### Looking through films that contain sulfur for a given ionisation energy

The task is to find, among 11 films that contain sulfur, one with an ionisation energy of 4.62 eV (within 0.08 eV). Candidates are calculated one by one using PBE in Quantum ESPRESSO.

Earlier calculations give the mean nearest-neighbour distance for each candidate:

<table>
<tr><th>candidate</th><th>crystal structure</th><th>film</th><th>mean nearest-neighbour distance (Å)</th></tr>
<tr><td>Pb5SeS4(11-20)</td><td>R-3m</td><td>8.6 Å</td><td>2.7682</td></tr>
<tr><td>Pb6SeS5(10-10)</td><td>P-3m1</td><td>3.7 Å</td><td>2.6605</td></tr>
<tr><td>SnS2(110)</td><td>I-42d</td><td>10.8 Å</td><td>2.3774</td></tr>
<tr><td>RbNaS(111)</td><td>–</td><td>9 Å, Na at the surface</td><td>3.3039</td></tr>
<tr><td>Cd3Te2S(100)</td><td>I-4m2</td><td>9.1 Å</td><td>2.6795</td></tr>
<tr><td>ZnHg2Se2S(010)</td><td>Cm</td><td>6.3 Å</td><td>2.4526</td></tr>
<tr><td>Zn4CdS5(100)</td><td>I-4m2</td><td>7.8 Å</td><td>2.3252</td></tr>
<tr><td>Cd5HgS6(010)</td><td>Cm</td><td>6.3 Å</td><td>2.5125</td></tr>
<tr><td>Y2Al2SO5(11-20)</td><td>–</td><td>11 Å, S at the surface</td><td>1.9963</td></tr>
<tr><td>ScTlS2(11-20)</td><td>P6_3/mmc</td><td>3.8 Å</td><td>2.6185</td></tr>
<tr><td>Sr2SeS(110)</td><td>P4/mmm</td><td>6.2 Å</td><td>3.0051</td></tr>
</table>

Earlier results for films that contain sulfur show that those with a larger mean nearest-neighbour distance mostly have a lower ionisation energy. We use this to choose the next candidate.

Candidate one is RbNaS(111), which gives 4.14 eV.

The value falls short, so we pick Sr2SeS(110), with a smaller mean nearest-neighbour distance of 3.0051 Å. Its result is 4.61 eV.

That fits the target of 4.62 eV. The crystal is found after two runs.